Searching among films that contain sulfur for a target ionisation energy

The question is which of 9 films that contain sulfur reaches an ionisation energy of 6.158 eV, to within 0.050 eV. Each candidate is calculated in turn using PBE in GPAW. The mean nearest-neighbour distance of each candidate is known from earlier calculations and is listed in the table below.

| candidate | crystal structure | film | mean nearest-neighbour distance (Å) |
|---|---|---|---|
| CuBS2(110) | I-42d | 7.1 Å | 1.9811 |
| CsRbGa2S4(100) | C2 | 14.1 Å | 2.5848 |
| Hg2SeS(10-10) | P6_3mc | 11.3 Å | 2.5625 |
| ScInS3(10-10) | P6_3/mmc | 10.8 Å | 2.5217 |
| CuInS2(11-20) | P3m1 | 7.9 Å | 2.3380 |
| SnS2(001) | Fd-3m | 7.9 Å | 2.5372 |
| Si2SO3(0001) | – | 7 Å, S at the surface | 1.6873 |
| Mg3Te2S(10-10) | – | 12 Å, S at the surface | 2.6052 |
| BaS(110) | rock salt | 9.1 Å | 3.0429 |

Earlier results for films that contain sulfur show that those with a larger mean nearest-neighbour distance mostly have a lower ionisation energy. This was used to guide the choice of the next candidate.

Starting with CuInS2(11-20), the calculated ionisation energy is 4.918 eV. This is too low, so a crystal with a smaller mean nearest-neighbour distance is next: Si2SO3(0001), whose mean nearest-neighbour distance is 1.6873 Å. It gives 7.128 eV. A linear estimate from the last two results points to a mean nearest-neighbour distance of about 1.9729 Å. The closest remaining candidate is CuBS2(110), with 1.9811 Å, which gives 5.345 eV. The target was 6.158 eV. Judging by the results and the guiding rule, this requires a mean nearest-neighbour distance from 1.6873 Å to 1.9811 Å. No candidate left to try has a value in this window, so the search stops. The nearest value found was 5.345 eV, for CuBS2(110).